# Finding the right strain along [0001] under uniaxial stress for a chosen mean nearest-neighbour distance in Ga3Cu2 (P-3m1)

We want the strain along [0001] under uniaxial stress at which Ga3Cu2 (P-3m1) has a mean nearest-neighbour distance of 2.478 Å, to within 0.002 Å, and we find it with r2SCAN calculations in the unnamed code. Runs are possible at 0, +0.75, +1.5 and +2.25 %, and at no other settings.

The first run, at 0 %, gives 2.465 Å.

With the current value too low, we can use a simple physical fact. Stretching a crystal usually moves its atoms apart. Following this, the search moves to +0.75 % and obtains 2.477 Å.

With this result inside the tolerance, the search is complete after two runs.